Which value of the share of Al replaced by Ga brings Al2InN3 (Cm) to the wanted mean nearest-neighbour distance

My goal was a mean nearest-neighbour distance of 1.9786 Å for Al2InN3 (Cm), within 0.0020 Å, by adjusting the share of Al replaced by Ga. I did the calculations in UPET 0.3.1 at the PET-OMAD-S level. Of all the settings, only 0, 25, 50, 75 and 100 % are open to me for runs.

My first run, at 75 %, gave 1.9641 Å. The value was below the target. Since a single run doesn't show the direction, I made a second one at 25 %, which gave 1.9377 Å.

That moved away from the target. I switched to 100 %, on the other side, and got 1.9788 Å. This is close enough to 1.9786 Å, and the search ended with that run.